The question is at which share of S replaced by Se the band gap of Na3SbS4 (I-43m) reaches 2.63 eV, within 0.06 eV. I answer it with G0W0@PBEsol calculations in VASP. All structures used here had first been relaxed with PBE. I can run the calculations only at the following settings: 0, 25, 50, 75 and 100 %.

My first calculation is at 75 %, with a result of 2.29 eV. Too low so far. Since a single point does not tell me the direction, I run at 50 % as well and obtain 2.66 eV. That meets the target of 2.63 eV within the tolerance, and the search ends after two runs. Interpolating between the runs, I would expect exactly 2.63 eV at about 52.0 %.